Target density: 10.37 g/cm³, within 0.50 g/cm³. Candidates: 13 crystals of the Cu3Au type. Calculated one by one, PBE, VASP. Each candidate's mean atomic mass is already available. Here it is.

```
candidate  mean atomic mass (u)
KRh3                         87
BePt3                       149
Mn3O                         45
TiBr3                        72
WSe3                        105
RbOs3                       164
Rb3Al                        71
CrMo3                        85
K3Sc                         41
Ba3Zn                       119
PdTe3                       122
OsH3                         48
Nb3Pb                       121
```

Earlier results on crystals of the Cu3Au type: mean atomic mass and density mostly rise together. A higher mean atomic mass usually means a higher density. This guides which candidate to try.

Started with KRh3. Got 8.43 g/cm³. Under target, so higher mean atomic mass next. Candidate Ba3Zn, mean atomic mass 119 u. Result: 4.21 g/cm³. Ba3Zn does not follow the rule. Other factors besides mean atomic mass matter. Going on. Under target, so higher mean atomic mass next. Candidate RbOs3, mean atomic mass 164 u. Result: 15.29 g/cm³. Linear estimate: mean atomic mass near 144 u. Nearest remaining candidate is BePt3, at 149 u. Got 17.47 g/cm³. BePt3 breaks the trend. Cannot rely on mean atomic mass alone. Search goes on. Over target, so lower mean atomic mass next. Candidate Nb3Pb, mean atomic mass 121 u. Result: 10.40 g/cm³. So this crystal meets the target of 10.37 g/cm³. Search finished after five runs.